Searching point defects in crystals that contain cobalt for a target change in volume per atom

Which of 9 point defects in crystals that contain cobalt has a change in volume per atom of 1.9 %, within 0.1 %? We calculate change in volume per atom for one candidate at a time, at the BEEF-vdW level with VASP.

From earlier calculations, the distance to the site's neighbours of every candidate is already known and is given in the following table.

| candidate | crystal structure | defect | mean distance to neighbours (Å) |
|---|---|---|---|
| NbAlCo2 | Heusler | Fe-doped, cell of 32 atoms | 2.58 |
| Zr6In2Co | P-62m | 16.7% Mg | 3.13 |
| CoPtO2 | R-3m | 25% Ag | 2.14 |
| AlCo2Si2 | P-3m1 | Ga-doped, cell of 45 atoms | 2.61 |
| MnAlCo2 | Heusler | Ir-doped, cell of 32 atoms | 2.54 |
| Co5NiS8 | F-43m | Cu-doped, cell of 56 atoms | 2.26 |
| AlCo | CsCl type | Ge-doped, cell of 32 atoms | 2.45 |
| CoSi2 | fluorite | Pt-doped, cell of 24 atoms | 2.40 |
| V3Co | Pm-3n | Cu-doped, cell of 32 atoms | 2.63 |

For point defects in crystals that contain cobalt, earlier results show that a larger distance to the site's neighbours mostly goes with a smaller change in volume per atom. This trend guides the choice of the next candidate.

We begin with Fe-doped NbAlCo2, obtaining -0.1 %.

A smaller distance to the site's neighbours is needed, and CoPtO2 with 25% Ag (2.14 Å) is calculated next, returning 1.9 %.

This identifies the crystal sought, which concludes the search.